Calculations with PBE in VASP 6.6.1 are used to find, among 10 yttrium-doped crystals, one whose change in volume per atom is −1.2 % within 0.2 %. Candidates are taken one at a time.

Earlier calculations provide the distance to the site's neighbours of every candidate, as listed in the following table.

```
candidate   crystal structure                                                                defect  mean distance to neighbours (Å)
ZrWC                     P3m1                                             Y-doped, cell of 27 atoms                           2.3826
BaTi2As2O              P4/mmm                                             Y-doped, cell of 24 atoms                           3.7846
Sc2GaIn3N6               P4mm                                             Y-doped, cell of 48 atoms                           2.3847
ZrNbO4                  P-4m2                                             Y-doped, cell of 24 atoms                           2.2445
MgZn3Cd2O6                 R3                                             Y-doped, cell of 24 atoms                           2.1769
SrAl2Si2                P-3m1                                             Y-doped, cell of 30 atoms                           3.0480
HfSnO4                   Cmmm                                             Y-doped, cell of 24 atoms                           2.2354
HfZn2O4                spinel                                             Y-doped, cell of 28 atoms                           2.1361
Zr2HfTiO8               I-42m                                             Y-doped, cell of 24 atoms                           2.2552
MgZn2O3                  P3m1  Y-doped, +0.75% biaxial strain in the (0001) plane, cell of 24 atoms                           2.1325
```

For yttrium-doped crystals, previous results indicate that the distance to the site's neighbours and the change in volume per atom tend to move in opposite directions, a larger distance to the site's neighbours mostly accompanying a smaller change in volume per atom. The next candidate is chosen with this in mind.

1. For Y-doped ZrNbO4, the first candidate, the change in volume per atom comes out at 1.6 %.
2. Too high, so the search moves to a larger distance to the site's neighbours. Y-doped SrAl2Si2, at 3.0480 Å, yields −2.3 %.
3. The result is below the target, which points to a crystal with a smaller distance to the site's neighbours. Y-doped Sc2GaIn3N6, whose distance to the site's neighbours is 2.3847 Å, gives 1.2 %.

Summary of the unsuccessful search: according to the rule used and the results to date, the required distance to the site's neighbours lies between 2.3847 Å and 3.0480 Å. No candidate left untried falls in that range. Closest value: −2.3 %, obtained for Y-doped SrAl2Si2.